Among 11 crystals that contain chlorine, which one has a band gap of 2.19 eV to within 0.10 eV? I find out by calculating candidates one by one with PBE+D3(BJ), in VASP. For each candidate, the table gives its volume per atom from earlier calculations.

| candidate | volume per atom (Å³) |
|---|---|
| Ti2I3Cl3 (Amm2) | 29.5 |
| CdCl2 (P4_2/nmc) | 25.4 |
| TaSbCl8 (P2) | 28.9 |
| TaFeP2Cl2 (P-6m2) | 16.5 |
| SbCl3 (R-3) | 32.1 |
| SnNCl (P3m1) | 18.5 |
| Mg3Ga2Cl2O5 (I4/mmm) | 13.4 |
| GaTeCl (Pnnm) | 28.5 |
| TaAsCl8 (P2) | 27.3 |
| YCl3 (C2/m) | 30.0 |
| NiBrCl (R3m) | 21.3 |

Among crystals that contain chlorine, a larger volume per atom has mostly gone with a larger band gap in earlier results. I let this guide which candidate to try.

Beginning with NiBrCl, I get 0.73 eV. Too low. I therefore pick TaAsCl8, whose volume per atom is larger at 27.3 Å³, and obtain 2.27 eV. This crystal meets the target of 2.19 eV, so the search ends here.